I searched for the pressure that gave NaF (rock salt) a band gap of 6.25 eV within 0.03 eV, calculating each setting with PBEsol in GPAW. The calculations could only be run at 0, 1.5, 3 and 4.5 GPa.

The first run, at 0 GPa, gave 6.19 eV.

The result from the first run, made at an end setting, was too low. Because no setting existed past that end, the search could only continue in one direction, and 1.5 GPa gave 6.33 eV.

The target of 6.25 eV could not be reached with the available settings. It sat between the results for the adjacent settings 0 GPa and 1.5 GPa, neither of which was within the tolerance. 0 GPa was the closer one, at 6.19 eV, and linear interpolation suggested about 0.6 GPa.